We have been working through 9 crystals of four elements to find one with a band gap of 1.992 eV, within 0.090 eV, by calculating the band gap of each candidate in turn with RPBE in SIESTA. Before these calculations, the crystal structures had been relaxed with PBEsol. The table below gives the mean atomic mass of each candidate, which was known before the search began.

| candidate | structure | mean atomic mass (u) |
|---|---|---|
| Sr2ZrSnO6 | Fm-3m | 48.1 |
| Ni3CuAg2Sn2 | Pm | 86.6 |
| Al2Ga2InSb5 | R3m | 91.7 |
| Zn4Cd3CuO8 | Cm | 49.4 |
| MnSnAsN | P3m1 | 65.6 |
| ZrHfTi2O8 | Pmm2 | 41.1 |
| NaLaTi2O6 | P4/mmm | 35.4 |
| Zn2AlInO5 | P6_3/mmc | 39.2 |
| SrLa3As3S | P-6m2 | 95.1 |

The selection was guided by the trend seen earlier for crystals of four elements, in which a higher mean atomic mass mostly comes with a smaller band gap.

For MnSnAsN, the first candidate, the band gap turned out to be 0.000 eV.

That was lower than wanted, so the search continued with Zn2AlInO5, which has a lower mean atomic mass at 39.2 u. Its result was 1.952 eV.

That matches the target of 1.992 eV, and the search was complete.